At which biaxial strain in the (100) plane does the mean nearest-neighbour distance of Cu2HgGeS4 (I-42m) reach 2.308 Å, within 0.001 Å? HSE06 calculations in the unnamed plane-wave code answer this. You can run the calculation at -2, -1, 0, +1 and +2 %, but at no other setting.

We start at 0 % and obtain 2.303 Å. So far the result is too low, and stretching a crystal usually moves its atoms apart. The search therefore moves to +1 % and obtains 2.308 Å. That meets the target 2.308 Å within the tolerance. Search complete after two runs.